# Finding a crystal with a given formation energy among crystals that contain barium

The question here is which of 11 crystals that contain barium has a formation energy of -2.034 eV/atom, to within 0.080 eV/atom. We calculate the formation energy for one candidate at a time with vdW-DF-cx in SIESTA 5.4.2.

The volume per atom of each candidate is already known from earlier calculations and is listed below.

```
candidate   structure  volume per atom (Å³)
BaZrO3           Imma                  14.8
Ba3SiSe          P3m1                  37.8
BaSrZr2O6        Imm2                  14.4
Ba2TiPbO6      P4/mmm                  14.3
BaSrHfTiO6      F-43m                  13.2
Ba3PbO          Pm-3m                  32.2
Ba2LaRuO6         P-1                  15.6
BaSrHf2O6        Amm2                  14.2
BaCa3Pd2O6         C2                  14.3
Ba3Sc2HfO9      P-3m1                  14.5
BaSrNb2O6       Fm-3m                  13.4
```

For crystals that contain barium, previous results suggest that the formation energy is usually higher when the volume per atom is larger. This steers the search.

1. The first candidate is BaSrNb2O6, and its formation energy comes out as -3.175 eV/atom.
2. Too low, then, so we look for a larger volume per atom and pick Ba2LaRuO6 (15.6 Å³). The result is -2.672 eV/atom.
3. The value falls short of the target, which points to a larger volume per atom. The next candidate is Ba3PbO, with 32.2 Å³, giving -1.634 eV/atom.

We have stopped the search here. The closest value we found was -1.634 eV/atom, for Ba3PbO, whereas the results to date and the guiding rule put the volume per atom of the wanted crystal between 15.6 Å³ and 32.2 Å³. None of the candidates not yet tried lies within that window.